**Finding the pressure that gives BN (R3m) a target band gap**

Goal: a band gap of 4.976 eV (tolerance 0.020 eV) for BN (R3m), by adjusting the pressure. Method: sX-LDA in VASP. Structural relaxation was done separately, with r2SCAN+rVV10, before these runs. The available settings are limited to 0, 1.5, 3 and 4.5 GPa, and I have no runs at any other value.

I started at 0 GPa and obtained 5.013 eV. Because the first result was too high at the extreme setting, only one side of the range is left to search. I took 1.5 GPa next and obtained 4.930 eV. I found no setting that gives 4.976 eV within the tolerance. The settings 0 GPa and 1.5 GPa are adjacent, and their results lie on either side of the target without reaching it. Of the two, 0 GPa comes closest with 5.013 eV. Interpolating linearly, the target would be reached at about 0.7 GPa.